# Adjusting the share of Te replaced by Sb to set the lattice parameter c of CrNiTe2 (P-3m1)

This section asks which share of Te replaced by Sb gives CrNiTe2 (P-3m1) a lattice parameter c of 5.657 Å, within 0.004 Å. Each run is a PBE calculation in the unnamed code. Runs are only possible at the following settings: 0, 5.56, 8.33 and 16.67 %.

The search begins at 5.56 %, with a result of 5.713 Å. This is too high, and a single run does not show which way to go, so a second run follows at 0 %. It gives 5.743 Å. From a linear estimate based on the last two runs, the target lies at about 15.9 %. Running at 16.67 %, the nearest available setting, yields 5.657 Å. That is within the tolerance, so the search stops here.